I want to find the biaxial strain in the (0001) plane at which GaAlN2 (R3m) has an elastic constant C12 of 115.70 GPa, within 2.00 GPa. For this, I run PBEsol calculations in Quantum ESPRESSO. My calculations are restricted to the settings -1.6, -0.8, 0, +0.8 and +1.6 %, so I cannot evaluate any value in between.

I start at -1.6 %. The result is 145.00 GPa. I began at the extreme setting of the range. That result was above the target, which leaves only the settings on one side. With 0 % I get 120.19 GPa. The direction was right, but the step too short. At +1.6 %, further on, the result is 96.25 GPa. The results at 0 % and +1.6 % bracket the target. Next I take +0.8 %, between the two, with a result of 108.09 GPa. Result of the search: no setting qualifies. The target of 115.70 GPa sits between the values from 0 % and +0.8 %, two neighbouring settings, and both miss the tolerance. The best I have is 0 %, at 120.19 GPa. A straight line through both results crosses 115.70 GPa at about +0.30 %.